The question here concerns WC (P-6m2): for what uniaxial strain along x is its shortest interatomic distance equal to 2.175 Å, within 0.001 Å? I address it with LDA, as implemented in the unnamed plane-wave code. The available data are limited to the settings -3, -2.5, -1.5, -1, -0.5, 0, +0.5, +1, +1.5 and +2 %.

At 0 %, the starting point, the result is 2.179 Å.

The search has so far produced a value that is too high. As stretching a crystal usually moves its atoms apart, the setting to try next is -3 %. Its result is 2.155 Å.

A linear estimate from the last two results places the target near -0.50 %. I therefore ran at -0.5 %, the closest setting available, which gives 2.175 Å.

The result falls within the tolerance, and three runs were enough to reach it.